For AlInSbP (R3m), the aim is to find the thickness of a film with (11-20) faces at which the mean nearest-neighbour distance comes to 2.4582 Å within 0.0020 Å. Calculations with PET-OMat-S, carried out in UPET, settle the matter. Runs are possible at no settings other than 4.3, 6.4, 8.5 and 10.7 Å, so the question can be answered only to within the spacing of this set.

The first run, at 6.4 Å, gives 2.4852 Å. The result exceeds the target. With only one run it is not yet known which way the setting should change, so a second run follows at 4.3 Å, and it yields 2.4581 Å. That is close enough to 2.4582 Å, so no further run is needed.